The aim here is to find which of 16 crystals that contain mercury has a mean nearest-neighbour distance of 2.2804 Å within 0.0300 Å, calculating the mean nearest-neighbour distance with PET-OMat-S in UPET for one candidate at a time.

Each candidate's mean atomic mass, available before the search, appears in the table below.

```
candidate     structure  mean atomic mass (u)
Hg5Te2S3          I-4m2                   135
KHgBr3             R-3c                    96
Hg2PCl             P3m1                   117
GaInHgSe4           I-4                   100
NaGaHg2Se3S          Cm                    95
HgSiN2             P3m1                    64
HgZnTe2            P3m1                   130
CdHgTeSe          I-4m2                   130
Be2CdHgTe4         P3m1                   105
Be3Hg2Se3S2         R3m                    73
Cu2Hg2N          P4/mmm                   108
MgHgSe2           P-4m2                    96
Cd2Hg2TeSeS2       Amm2                   112
Cd5HgS6            P3m1                    80
LiGdHg2         Heusler                   141
MgHfHg6           P-6m2                   176
```

For crystals that contain mercury, previous results indicate that the mean nearest-neighbour distance is mostly larger when the mean atomic mass is higher, and the search made use of this.

The search begins with Cd5HgS6, which gives a mean nearest-neighbour distance of 2.5735 Å.

Being too high, the result leads to HgSiN2, a candidate with a lower mean atomic mass of 64 u. Its calculation gives 1.8687 Å.

A linear estimate based on the last two results suggests a mean atomic mass of about 73 u. The nearest remaining candidate is Be3Hg2Se3S2, at 73 u, with a result of 2.2836 Å.

That matches 2.2804 Å within the tolerance, so this crystal is the one being looked for.